# Target band gap among crystals that contain sulfur

The search covers 10 crystals that contain sulfur. Band gap is calculated successively with TASK in GPAW until a value within 0.080 eV of 1.765 eV is found. All structures had been relaxed beforehand using HSE06.

The candidates and their known mean atomic mass:

```json
[
  {"candidate": "Sc2CuAgS4 (I-4)", "mean atomic mass (u)": 48.7},
  {"candidate": "Zn2InCuS4 (I-42m)", "mean atomic mass (u)": 54.7},
  {"candidate": "MgCu2GeSe2S2 (C2)", "mean atomic mass (u)": 55.8},
  {"candidate": "GeS2 (I-42d)", "mean atomic mass (u)": 45.6},
  {"candidate": "CuInS2 (I-42d)", "mean atomic mass (u)": 60.6},
  {"candidate": "CuBiS2 (I-42d)", "mean atomic mass (u)": 84.2},
  {"candidate": "AlGaTeS2 (Cc)", "mean atomic mass (u)": 57.7},
  {"candidate": "MgMnCu4Si2S8 (Pm)", "mean atomic mass (u)": 40.4},
  {"candidate": "SnS (Cmcm)", "mean atomic mass (u)": 75.4},
  {"candidate": "HfS2 (P4_2/nmc)", "mean atomic mass (u)": 80.9}
]
```

Trend used for selection, valid for crystals that contain sulfur: a higher mean atomic mass usually goes with a smaller band gap, according to earlier results. CuInS2 is calculated first. Result: 0.919 eV. Since the value is below the target, GeS2 is chosen for its lower mean atomic mass (45.6 u). Result: 3.577 eV. Linear estimate from the last two results: mean atomic mass ≈ 55.8 u. Nearest remaining candidate: MgCu2GeSe2S2 (55.8 u), result 1.358 eV. A straight line through the last two results puts the target at a mean atomic mass of about 53.9 u. Of the candidates left, Zn2InCuS4 comes nearest, at 54.7 u, and it gives 1.839 eV. The crystal sought has been found, after four runs.